Calculations with PBEsol+D3(BJ) in VASP 6.6.1, done one candidate at a time, are used to find which of 13 crystals that contain oxygen has a volume per atom of 8.90 Å³ within 0.40 Å³.

The mean atomic mass of each candidate is already known:

```
candidate                  mean atomic mass (u)
SnO2 (I4_1/amd)                              50
NiO (rock salt)                              37
SnO2 (Pa-3)                                  50
SnO (P4/nmm)                                 67
BaTiO3 (cubic perovskite)                    47
SnO (Pmn2_1)                                 67
HfIn4SiO6 (C2)                               63
HfO2 (P2_1/c)                                70
BaTiO3 (R3m)                                 47
La2O3 (P6/mmm)                               65
LuIO (P4/nmm)                               106
SiO2 (P4_12_12)                              20
BaTiO3 (P4mm)                                47
```

Within crystals that contain oxygen, earlier results link a higher mean atomic mass to a larger volume per atom in most cases, which guides the choice of candidates.

Starting with SnO2 (Pa-3) gives 11.00 Å³.

Too high a value calls for a lower mean atomic mass. The candidate NiO, with 37 u, is calculated next and gives 8.63 Å³.

This is the crystal the search was looking for, found after two runs.